For TaC (rock salt), the question is which pressure gives a density of 14.427 g/cm³ within 0.020 g/cm³. It is answered with PBE calculations, run in Quantum ESPRESSO. Calculations can be run only at the settings 0, 2.5, 5, 7.5 and 10 GPa, so the answer has to be taken from among these values.

A first run is made at 7.5 GPa. It gives 14.625 g/cm³. It is known that pressure raises the density. As the value obtained so far is too high, the search moves to 2.5 GPa, and the result there is 14.414 g/cm³. The target, 14.427 g/cm³, is reached within the tolerance, so the search ends.